Which of 12 crystals of space group P4/mmm reaches a density of 5.00 g/cm³, within 0.30 g/cm³? To answer this, I computed the density of one candidate at a time with PBEsol in Quantum ESPRESSO. The following table lists the mean atomic mass, already known for every candidate.

```json
[
  {"candidate": "AuPt", "mean atomic mass (u)": 196.03},
  {"candidate": "BaZr2PbO6", "mean atomic mass (u)": 62.30},
  {"candidate": "Rb2Hf2O5", "mean atomic mass (u)": 67.55},
  {"candidate": "SrTi3O6", "mean atomic mass (u)": 32.72},
  {"candidate": "Na3Ag2", "mean atomic mass (u)": 56.94},
  {"candidate": "La2TiCoO6", "mean atomic mass (u)": 48.06},
  {"candidate": "CaCoO2", "mean atomic mass (u)": 32.75},
  {"candidate": "Sr3ZrHf2O9", "mean atomic mass (u)": 57.00},
  {"candidate": "Ca2MgPN", "mean atomic mass (u)": 29.89},
  {"candidate": "ZnCd2Pt", "mean atomic mass (u)": 121.32},
  {"candidate": "K3Bi2SbO9", "mean atomic mass (u)": 53.40},
  {"candidate": "SrCaAsBr", "mean atomic mass (u)": 70.63}
]
```

Among crystals of space group P4/mmm, a higher mean atomic mass has in earlier calculations mostly gone together with a higher density, and I relied on this to choose the next candidate. The first candidate was Ca2MgPN, for which I obtained a density of 2.72 g/cm³. Since the result is below the target, the next candidate was K3Bi2SbO9, with a higher mean atomic mass of 53.40 u. This gave 6.22 g/cm³. Drawing a straight line through the two most recent points, I expect the target at a mean atomic mass of roughly 45.21 u. I therefore calculated La2TiCoO6, whose mean atomic mass of 48.06 u is the closest left, and obtained 7.02 g/cm³. For La2TiCoO6 the value moved away from the target rather than toward it. The mean atomic mass therefore does not account for everything, but I kept using it as a guide. With the result too high, I selected SrTi3O6, which has a lower mean atomic mass of 32.72 u. It yielded 4.79 g/cm³. This agrees with 5.00 g/cm³ within the tolerance, so no further candidates needed to be examined.